It is asked which of 11 crystals of space group C2/m has a density of 5.796 g/cm³, within 0.200 g/cm³. The density is calculated with PBE in VASP for one candidate at a time. For all candidates the mean atomic mass is known in advance. The values are given in the following table.

```
candidate   mean atomic mass (u)
Mg3SnO4                       32
Hf3SiO8                       58
Ca2VTeO6                      35
MgAl10In                      34
YGa5N6                        43
Y4PClO4                       49
In2Ni3Sb2                     93
NbW3Si6Ge2                    80
Hf2TiN3                       74
Y6AlGaN8                      46
In2Ni3Bi2                    118
```

Among crystals of space group C2/m, earlier results indicate that the density is mostly higher where the mean atomic mass is higher. The candidates are selected with this in mind. The calculation is first performed for Mg3SnO4, yielding a density of 4.469 g/cm³. The value is too low. The next candidate is therefore Y6AlGaN8, whose mean atomic mass is higher, at 46 u, and for which 5.781 g/cm³ is obtained. The result lies within the tolerance of the target, so this is the crystal that was looked for, and the search is concluded after two runs.